We search 11 films that contain magnesium for a surface energy of 2.9 J/m², allowing 0.1 J/m² either way. One candidate at a time, the surface energy is calculated with PET-OMat-S in UPET. For each candidate, the mean nearest-neighbour distance is already known from earlier calculations. The values are collected in the following table.

```json
[
  {"candidate": "YMg2(10-10)", "crystal structure": "P6_3/mmc", "film": "15.6 Å", "mean nearest-neighbour distance (Å)": 3.12},
  {"candidate": "MgFeCuMo(110)", "crystal structure": "P4mm", "film": "7.5 Å", "mean nearest-neighbour distance (Å)": 2.54},
  {"candidate": "MgCdS2(11-20)", "crystal structure": "P3m1", "film": "8.2 Å", "mean nearest-neighbour distance (Å)": 2.44},
  {"candidate": "MgZnO2(010)", "crystal structure": "Cmmm", "film": "11.8 Å", "mean nearest-neighbour distance (Å)": 1.94},
  {"candidate": "KMgSb(100)", "crystal structure": "P4/nmm", "film": "9.7 Å", "mean nearest-neighbour distance (Å)": 3.08},
  {"candidate": "Mg2InCuS4(100)", "crystal structure": "I-42m", "film": "11.2 Å", "mean nearest-neighbour distance (Å)": 2.40},
  {"candidate": "MgCd(110)", "crystal structure": "Pmma", "film": "5.5 Å", "mean nearest-neighbour distance (Å)": 2.96},
  {"candidate": "Mg2Zn2CdS5(11-20)", "crystal structure": "R3m", "film": "3.9 Å", "mean nearest-neighbour distance (Å)": 2.33},
  {"candidate": "MgO(110)", "crystal structure": "rock salt", "film": "6.0 Å", "mean nearest-neighbour distance (Å)": 2.02},
  {"candidate": "MgCd3(0001)", "crystal structure": "P6_3/mmc", "film": "5.1 Å", "mean nearest-neighbour distance (Å)": 3.09},
  {"candidate": "MgZrO3(11-20)", "crystal structure": "R3c", "film": "8.0 Å", "mean nearest-neighbour distance (Å)": 2.01}
]
```

When choosing among films that contain magnesium, it helps that a larger mean nearest-neighbour distance has mostly gone with a lower surface energy in earlier results for such crystals. We let this guide the search.

Starting with YMg2(10-10), we find a surface energy of 0.8 J/m². That is too low, so next we take a crystal with a smaller mean nearest-neighbour distance: MgZnO2(010), whose mean nearest-neighbour distance is 1.94 Å. It gives 2.9 J/m². So this crystal is the one we were searching for, and we can stop here.